Setting the density of states near the Fermi level of GeSb2Te4 (R-3m) through control of biaxial strain in the (0001) plane

The question addressed here is at which biaxial strain in the (0001) plane the density of states near the Fermi level of GeSb2Te4 (R-3m) equals 0.432 states/eV per atom to within 0.006 states/eV per atom. Calculations with PBEsol in CP2K are used to answer it. The available runs are restricted to the settings 0, +1.5, +3 and +4.5 %.

Starting at +3 %, the calculation returns 0.467 states/eV per atom. As the value is too high and its dependence on the setting is not yet known, the next run is placed at +1.5 %. It gives 0.430 states/eV per atom. The value is within the tolerance of the target, so the search stops here, after two runs in total. An interpolation between the runs gives about +1.58 % for exactly 0.432 states/eV per atom.